At which thickness of a film with (100) faces does the mean nearest-neighbour distance of NiPd (C2/m) come to 2.5557 Å, within 0.0020 Å? I answered this with calculations using EAM in LAMMPS. Only 4.3, 8.7, 13 and 17.4 Å can be used as settings.

A first run at 17.4 Å results in 2.5641 Å.

First run: an extreme setting, and the value is too high. There is nothing further out in that direction, so the search moves the other way. 13 Å gives 2.5618 Å.

That moved the result toward the target without reaching it, so the next run was further along, at 8.7 Å. It yields 2.5559 Å.

That is close enough to the target of 2.5557 Å, and no further runs were needed.